# On the biaxial strain in the (0001) plane required for a prescribed band gap of AlBP2 (P3m1)

At which biaxial strain in the (0001) plane does the band gap of AlBP2 (P3m1) come to 1.22 eV, within 0.02 eV? This is determined from HSE06@PBE calculations carried out in GPAW. Prior to these calculations, all structures were relaxed with r2SCAN. Only the settings -2, -1, 0, +1 and +2 % are accessible to the calculations.

The first run, at 0 %, gives 1.31 eV. The first result lies above the target, but the direction in which to proceed cannot be inferred from one run. At -1 %, the value is 1.21 eV. This value meets the target of 1.22 eV within the tolerance, and no further run is needed. The setting at which the value would be exactly 1.22 eV is estimated by interpolation as about -0.90 %.